**Which of the crystals that contain phosphorus has the wanted band gap**

This entry searches 10 crystals that contain phosphorus for one with a band gap of 4.9 eV, allowing 0.1 eV. I calculate candidates in turn with SCAN, using VASP. All structures had first been relaxed using PBE. Here is the mean atomic mass of each candidate, known beforehand.

```json
[
  {"candidate": "Al3In3AsP5 (Cm)", "mean atomic mass (u)": 55},
  {"candidate": "V2GaP (P6_3/mmc)", "mean atomic mass (u)": 51},
  {"candidate": "GaPO4 (C222_1)", "mean atomic mass (u)": 27},
  {"candidate": "Ta2Ag2P3Cl3 (Amm2)", "mean atomic mass (u)": 78},
  {"candidate": "AlInAsP (P3m1)", "mean atomic mass (u)": 62},
  {"candidate": "Al4SbAsP2 (Pmm2)", "mean atomic mass (u)": 46},
  {"candidate": "Al3As2P (I-4m2)", "mean atomic mass (u)": 44},
  {"candidate": "Ga4Sb2AsP (Cm)", "mean atomic mass (u)": 79},
  {"candidate": "Ga4SbAsP2 (Pmm2)", "mean atomic mass (u)": 67},
  {"candidate": "Al2Ga2AsP3 (R3m)", "mean atomic mass (u)": 45}
]
```

For crystals that contain phosphorus, earlier results suggest that a higher mean atomic mass mostly goes with a smaller band gap, and the choice of candidates follows this.

Al3In3AsP5 is calculated first and gives 1.6 eV.

Too low, so I pick GaPO4, whose mean atomic mass is lower at 27 u. Its result is 4.9 eV.

That matches the target of 4.9 eV, and the search stops after two runs.